The question here is at which share of O replaced by S the lattice parameter a of WMoO4 (single layer) reaches 3.07 Å, within 0.02 Å. We answer it with PBEsol+U calculations in VASP 6.6.1. The calculations are restricted to the following settings: 0, 25, 50, 75 and 100 %.

We begin at 25 %, which yields 2.90 Å. The first value is too low. A run at 75 % is needed to establish the direction, and it gives 3.06 Å. This is within the tolerance of the target, so the search ends here.